### Finding the biaxial strain in the (010) plane that gives SiO2 (C2/c) the wanted strain normal to the plane

For SiO2 (C2/c), we search for the biaxial strain in the (010) plane that gives a strain normal to the plane of 0.811 %, within 0.080 %. Each run uses AM05 in VASP. We can run the calculations only at -1.6, -0.8, +0.8 and +1.6 %.

At -1.6 %, the first calculation yields -0.740 %.
We begin at the edge of the range and get a value that is too low. This leaves one direction open, so we continue with +0.8 % and obtain 0.384 %.
A straight line through the last two runs reaches the target at about +1.71 %. The nearest available setting is +1.6 %, which gives 0.846 %.
This meets the target of 0.811 % within the tolerance, which ends the search after three runs.